At which biaxial strain in the (001) plane does the density of Zn2GaPN4 (I-4) reach 5.567 g/cm³, within 0.007 g/cm³? We answer this with PBEsol calculations in the unnamed plane-wave code. We can run calculations at 0, +1, +2 and +3 %, and at no other settings.

Our first run is at 0 % and gives 5.654 g/cm³. It is well established that stretching a crystal usually lowers its density. With the current value too high, the sensible next choice is +1 %, and it yields 5.607 g/cm³. A linear estimate through the two most recent results points to about +1.9 %. At +2 %, the nearest setting available, we get 5.563 g/cm³. This is close enough to the target of 5.567 g/cm³, within the tolerance, and the search ends after three runs.